A crystal with a chosen minimum direct gap among crystals that contain tungsten

The goal here is to find, among 12 crystals that contain tungsten, one with a minimum direct gap of 1.01 eV, within 0.04 eV. Candidates were calculated one after another with LDA in GPAW. Be aware that the structures were not relaxed with the same method. The relaxation was done earlier with r2SCAN+rVV10. Below are the candidates with their mean atomic mass, a property known in advance.

| candidate | mean atomic mass (u) |
|---|---|
| W4Te7Se (Cm) | 142 |
| WMoO6 (Pm) | 47 |
| W2TeS3 (P3m1) | 99 |
| WCl6 (Im-3m) | 57 |
| WS2 (P6_3/mmc) | 83 |
| WMo3Se8 (Pmm2) | 92 |
| W4Te7Se (Pm) | 142 |
| WMo3S8 (Pmm2) | 61 |
| WMo3Te8 (Pmm2) | 124 |
| WSe2 (P6_3/mmc) | 114 |
| W2Mo2Se7S (P3m1) | 95 |
| WMoTe4 (Cmm2) | 132 |

Within crystals that contain tungsten, the mean atomic mass and the minimum direct gap have mostly moved in opposite directions in earlier results: a higher mean atomic mass, a smaller minimum direct gap. That helps decide where to look. Starting with WSe2, the calculated minimum direct gap is 1.47 eV. Too high, so we looked for a higher mean atomic mass. The choice is W4Te7Se (Cm), whose mean atomic mass is 142 u, and the result is 0.88 eV. Drawing a straight line through the two most recent results gives a mean atomic mass of roughly 136 u. Among those left, WMoTe4 (132 u) is nearest, and its result is 1.04 eV. That settles it. This crystal is the one looked for, after three runs in total.